### Band gap of Ag2S (Cmcm) as a function of thickness of a film with (010) faces

Runs with PBE in SIESTA 5.4.2 are used to find the thickness of a film with (010) faces at which Ag2S (Cmcm) reaches a band gap of 2.3 eV. A deviation of up to 0.1 eV is accepted. The runs are limited to 3.7, 7.4, 11.1 and 14.8 Å.

The first run, at 7.4 Å, gives 2.0 eV.

The value is too low. With one point the direction is unclear. At 11.1 Å, the second run gives 1.6 eV.

The last step went the wrong way. The next run is at 3.7 Å, on the other side. It gives 2.3 eV.

This is close enough to the target of 2.3 eV. The search is complete.

The following table collects every run, in order of execution.

| thickness (Å) | band gap (eV) |
|---|---|
| 7.4 | 2.0 |
| 11.1 | 1.6 |
| 3.7 | 2.3 |